The aim here is to find which of 15 films that contain magnesium has a surface energy of 1.65 J/m² within 0.06 J/m², calculating the surface energy with SevenNet-l3i5 in SevenNet for one candidate at a time. For each candidate, the mean nearest-neighbour distance is already known from previous calculations and is shown below.

```
candidate,crystal structure,film,mean nearest-neighbour distance (Å)
Mg2ZnSnO4(110),I4mm,4.3 Å,2.0198
MgZn3O4(010),Cm,8.1 Å,1.9465
Mg2TeS(010),Cm,8.7 Å,2.5073
MgZnF4(100),Cmmm,13.4 Å,2.0007
LiMgPtSn(110),F-43m,9.1 Å,2.7282
Mg4ZnO5(110),I4/m,14.2 Å,2.0623
MgB2(10-11),P6/mmm,6.3 Å,1.9116
MgHf2O5(001),Cmcm,5.2 Å,1.9360
MgZn2CdTe4(010),Cm,4.5 Å,2.6477
MgZnCd2S2O2(110),Amm2,5.2 Å,2.0964
Mg2Sn(111),antifluorite,7.8 Å,2.8837
MgZr2O5(001),Cmcm,10.4 Å,1.9954
Mg2Pt3O8(0001),R-3m,4.8 Å,1.9696
MgGeO3(11-20),R-3,7.4 Å,1.8937
MgHgTeSe(11-20),R3m,6.7 Å,2.6572
```

Since earlier results for films that contain magnesium mostly pair a larger mean nearest-neighbour distance with a lower surface energy, candidates were chosen with this in mind.

The first candidate is Mg4ZnO5(110), whose surface energy comes out as 1.46 J/m². As the result falls short of the target, MgHf2O5(001), with a smaller mean nearest-neighbour distance of 1.9360 Å, is calculated next and gives 1.64 J/m². This crystal meets the target within the tolerance and ends the search.